The question addressed here is at which share of Si replaced by Sn the density of Si5GeC4 (I-4) comes to 5.10 g/cm³ within 0.10 g/cm³. Calculations with PBE in the unnamed plane-wave code provide the answer. Runs can be carried out at 0, 40, 60, 80 and 100 %, and at no other setting.

The first run, at 100 %, gives 6.38 g/cm³.

The value from the first run, made at the end of the available range, is too high. The search accordingly moves to the settings that remain on one side, beginning with 80 %, which gives 6.10 g/cm³.

By a linear estimate through the last two points, the target lies at about 9 %. The next run therefore uses 0 % and gives 3.55 g/cm³.

The last two runs, joined by a straight line, point to roughly 49 %. At 40 %, the closest setting that can be used, the result is 5.11 g/cm³.

This value lies within the tolerance of the target, so the search stops here.